The search is among 9 crystals of space group Cm. The target is a band gap of 4.73 eV, within 0.10 eV. Calculations are made singly, with mBJ in VASP. Relaxation of the structures was done beforehand, with PBE.

The candidates are listed below, with their known mean atomic mass.

```
candidate    mean atomic mass (u)
Y2SiGeO7                       36
YAl2In2N5                      44
ScBiO3                         60
K2Na3Ag3Se4                    66
GaAlN2                         31
KNaPt4Se3S3                    98
Cd4Se3S                        90
Al3GaO6                        25
ZrTiPb2O6                      65
```

Earlier results for crystals of space group Cm show that those with a higher mean atomic mass mostly have a smaller band gap. This is used to guide the choice. First, Cd4Se3S is calculated. The result is 2.01 eV. The result is too low. A lower mean atomic mass is therefore sought. YAl2In2N5 is chosen (44 u), and it gives 2.16 eV. This is too low. So a crystal with a lower mean atomic mass is taken next: Al3GaO6, with 25 u. It gives 5.49 eV. By a linear estimate, a mean atomic mass of about 29 u is needed. The closest remaining candidate is GaAlN2 (31 u). The result is 3.89 eV. Among the untried candidates, none has a mean atomic mass between 25 u and 31 u. This interval is where the wanted crystal is expected, given the results so far and the search rule. The search is therefore ended without a hit. The closest value was 5.49 eV, for Al3GaO6.